Runs with PBEsol in VASP 6.6.1 are used to pin down the shear strain between [001] and [110] at which the mean nearest-neighbour distance of VNiSi (half-Heusler) equals 2.347 Å, to within 0.001 Å. Worth bearing in mind that runs are limited to 0, +1.12, +2.25 and +3.38 %.

A first calculation at +3.38 % comes out at 2.325 Å. Value too low on the first run, at the limit of the range. With only one side left to try, +2.25 % is the obvious next step. It returns 2.332 Å. The last two runs, joined by a straight line, point to roughly −0.2 %. Running at 0 %, the nearest available, gives 2.347 Å. That is within the tolerance of the target, so the search stops here after three runs.